We look for a work function of 4.69 eV, within 0.07 eV, among 14 films that contain zinc, calculating one candidate at a time with PBE in the unnamed code. Earlier calculations give the mean nearest-neighbour distance of each candidate:

```
candidate       crystal structure                    film  mean nearest-neighbour distance (Å)
ZnPd(101)                  P4/mmm                   8.9 Å                                2.628
ZnSiSb2(11-20)                R3m                   6.4 Å                                2.577
Na6ZnSn2(010)                C2/m                   8.2 Å                                2.953
ZnPb(110)               CsCl type                  12.9 Å                                3.105
ZrZnAgC2(100)               I-4m2                   8.1 Å                                2.099
MgZn2CdO4(010)               Amm2                  12.0 Å                                1.960
Mg2ZnAg(110)              Heusler                   7.0 Å                                2.862
ZnSiBi2(11-20)                R3m                   9.0 Å                                2.683
ZnNiSe2(11-20)               R-3m                   3.6 Å                                2.332
Zn2InTe3(001)                   –  9 Å, Zn at the surface                                2.857
ZnNiSn8(100)                 C222                   9.7 Å                                2.672
ZnSnN2(100)                Pca2_1                  14.8 Å                                2.022
Y2ZnPt(110)                P4/mmm                  12.6 Å                                2.958
Na2Zn(101)                 I4/mcm                   6.7 Å                                2.915
```

Among films that contain zinc, a larger mean nearest-neighbour distance mostly goes with a smaller work function, according to earlier results. This helps us choose.

First comes ZnSnN2(100): 5.00 eV. To come down, we choose ZnNiSe2(11-20), whose mean nearest-neighbour distance is larger, at 2.332 Å. Its result is 4.91 eV. Fitting a straight line to the last two points suggests a mean nearest-neighbour distance of about 3.090 Å. The candidate closest to that is ZnPb(110) (3.105 Å): 3.82 eV. Draw a straight line through the last two results: it reaches the target at a mean nearest-neighbour distance of about 2.488 Å. Among those left, ZnSiSb2(11-20) with 2.577 Å is nearest. Its result is 4.86 eV. From the last two results, a linear estimate gives a mean nearest-neighbour distance of about 2.663 Å. We take ZnNiSn8(100), the nearest remaining crystal at 2.672 Å, and get 4.24 eV. The last two results give a linear estimate of about 2.603 Å for the mean nearest-neighbour distance. Of the remaining crystals, ZnPd(101), at 2.628 Å, is nearest, and it gives 4.65 eV. That meets the target: ZnPd(101) gives 4.65 eV. The search took six runs.